### Matching a chosen band gap among crystals of space group R3m that contain tellurium: a worked exercise

There are 9 candidates, all of them crystals of space group R3m that contain tellurium. We want one with a band gap of 0.430 eV, accurate to 0.020 eV. The calculations use PW91, run in GPAW. The crystal structures were relaxed beforehand with PBEsol. The mean atomic mass of each candidate is already known. It is listed below.

| candidate | mean atomic mass (u) |
|---|---|
| GeTe | 100.11 |
| MgZnTe2 | 86.22 |
| Cd2TeSe | 107.85 |
| Mg2Zn2Te3Se | 80.14 |
| HgPbTeSe | 153.59 |
| MgPbTeSe | 109.52 |
| Mg2Zn2TeSe3 | 67.99 |
| Zn2TeSe | 84.33 |
| MgZnTeSe | 74.06 |

For crystals of space group R3m that contain tellurium, earlier results link the mean atomic mass to the band gap. A higher mean atomic mass mostly comes with a smaller band gap. The search follows this trend. A first calculation for Zn2TeSe yields a band gap of 0.570 eV. We are above the target. We therefore move to a higher mean atomic mass. The candidate GeTe has 100.11 u and gives 0.436 eV. This lies within the tolerance. The search therefore stops at this crystal.